Which shear strain between [100] and [001] gives CoPt2Si6 (I4/mmm) a mean nearest-neighbour distance of 2.381 Å, within 0.001 Å? To find out, we calculate the mean nearest-neighbour distance with SevenNet-l3i5 in SevenNet 0.13.0 at several settings. We can carry out runs at 0, +2.25, +4.5 and +6.75 % and at no other settings.

The first run, at 0 %, gives 2.387 Å. An extreme setting was used first, and it produced a value above what we want. The search can only go one way from there. The next run, with +2.25 %, gives 2.381 Å. The run at +2.25 %, with 2.381 Å, meets the target, and we stop after two runs.